**SnAs (rock salt): the thickness of a film with (110) faces that gives a wanted surface energy**

Question: which thickness of a film with (110) faces gives SnAs (rock salt) a surface energy of 0.504 J/m², to within 0.005 J/m²? Runs with VASP at the r2SCAN level settle it. Runs are available only at 4, 8.1, 12.1 and 16.2 Å.

The run at 12.1 Å comes first and gives 0.519 J/m². The value is too high. With only one point, the direction is unclear, so we try 4 Å, which gives 0.397 J/m². With the target between the values at 4 Å and 12.1 Å, a run at 8.1 Å follows, giving 0.507 J/m². The result is within tolerance, which ends the search after three runs.